**Finding the strain along [010] under uniaxial stress that gives LiTaGeO5 (C2/c) a set volume per atom**

The task was to find the strain along [010] under uniaxial stress that brought the volume per atom of LiTaGeO5 (C2/c) to 12.95 Å³, within 0.01 Å³. Calculations were done with PET-OMat-S in UPET. The available runs covered -1.2, 0, +1.2 and +2.4 % and no other settings.

A first run at -1.2 % gave 12.85 Å³. The value was too low. Since stretching a crystal usually gives it more volume, the next run used 0 %, which gave 12.95 Å³. It was within the tolerance, so the search stopped there.